Among 10 point defects in crystals that contain indium, I searched for one with a gap between filled and empty levels within 0.1 eV of 4.1 eV, calculating the candidates one at a time with HSE06 in the unnamed plane-wave code.

Earlier calculations give the distance to the site's neighbours of all candidates, as listed below.

```
candidate    crystal structure                      defect  mean distance to neighbours (Å)
InCuO2                    R-3m                     3.12% S                             2.01
Ga3InP4                   Amm2  Zn-doped, cell of 32 atoms                             2.36
GaInTe2                 I4/mcm  Ti-doped, cell of 32 atoms                             2.62
InAg2BSe4                  I-4  Ti-doped, cell of 32 atoms                             2.49
In2O3                     R-3c                    6.25% Au                             2.21
Mg2InPN4                Pmn2_1  Ge-doped, cell of 64 atoms                             1.89
In2CuAsSe2               I-4m2  Sb-doped, cell of 30 atoms                             2.68
In2Si2O7                  C2/m  Ag-doped, cell of 33 atoms                             2.18
GaInCuAgSe4                I-4  Zn-doped, cell of 32 atoms                             2.50
In2Ge2O7                  C2/m                      25% Si                             1.64
```

For point defects in crystals that contain indium, earlier results indicate that a larger distance to the site's neighbours mostly goes with a smaller value of gap between filled and empty levels, and I chose the candidates with this in mind.

My first calculation was for In2O3 with 6.25% Au. The result is 1.6 eV. The result lies below the target, so the next candidate was In2Ge2O7 with 25% Si, with a smaller distance to the site's neighbours of 1.64 Å. Its result is 4.1 eV. I therefore take this crystal as the answer to the search, after two runs in total.